### Biaxial strain in the (001) plane as a control parameter for the volume per atom of TiN (rock salt)

It is to be determined at which biaxial strain in the (001) plane the volume per atom of TiN (rock salt) reaches 10.14 Å³, within 0.03 Å³. This is answered by calculations with RPBE in SIESTA 5.4.2. Runs are possible at the following settings only: -2, -1, 0, +1 and +2 %.

The initial setting is 0 %, for which the calculation gives 9.81 Å³. Because stretching a crystal usually gives it more volume and the current value is too low, +2 % is chosen for the next run. It yields 10.12 Å³. This is within the tolerance around the target of 10.14 Å³, and the search is ended after two runs.